Calculations with PBE in VASP are used to find the biaxial strain in the (0001) plane at which the density of AlGa2N3 (P3m1) comes to 4.986 g/cm³, within 0.010 g/cm³. The available runs cover 0, +1, +2 and +3 % and nothing in between.

Starting from 0 %, the calculation gives 5.069 g/cm³.
So far the result is too high, and stretching a crystal usually lowers its density. That points the search toward +2 %, where the value becomes 4.909 g/cm³.
A linear estimate based on the last two runs lands at about +1.0 %, so the next run uses +1 %, the nearest available setting. It gives 4.988 g/cm³.
With 4.988 g/cm³ at +1 %, the target is reached, after three runs.